At what pressure does the change in volume per atom of GaInSeS (P3m1) reach -8.832 %, within 0.300 %? We answer this with PET-OMat-S+D3(BJ) calculations in UPET 0.3.1. The settings open to us are limited to 1, 2, 3 and 4 GPa.

The run at 1 GPa comes out at -2.939 %. Starting from an extreme setting gave a value above the target. That leaves only the settings on one side, and 3 GPa comes next, at -7.290 %. The last two points, joined by a straight line, meet the target at about 3.7 GPa. We used 4 GPa, the nearest setting, which gives -9.027 %. That is within the tolerance of the target, so the search stops here.